From a set of 15 crystals of space group C2/m, a crystal with a shear modulus of 118.3 GPa, within 4.0 GPa, is to be found. For this, PET-MAD-S 1.6+D3(BJ) calculations in UPET are carried out on one candidate after another. The following table gives, for each candidate, the volume per atom taken from earlier calculations.

| candidate | volume per atom (Å³) |
|---|---|
| ZrHfSn2S8 | 23.1 |
| Ga2Se5 | 24.8 |
| Li4AgF5 | 9.5 |
| Nb2Sn3S10 | 22.1 |
| YScN2 | 12.9 |
| Zr4HfSn3S16 | 22.9 |
| Sb4Te5Se | 31.9 |
| W2TeSe3 | 21.9 |
| Y2Sc2InN5 | 12.8 |
| Rb5KF6 | 21.3 |
| Ga3Te2S | 28.3 |
| Li2LaBiS4 | 21.7 |
| ZrSn3Se2S6 | 23.7 |
| Bi2Sb2Se5S | 27.4 |
| Bi2TeSeS | 29.6 |

Earlier results show a trend for crystals of space group C2/m: those with a larger volume per atom mostly have a lower shear modulus. Candidates are chosen with this in mind.

Beginning with Bi2TeSeS, the calculation yields a shear modulus of 16.2 GPa. To bring the result up, a candidate with a smaller volume per atom is needed. The next calculation is for Y2Sc2InN5, with a volume per atom of 12.8 Å³, and gives 119.4 GPa. The crystal thus meets the target of 118.3 GPa, and the search concludes.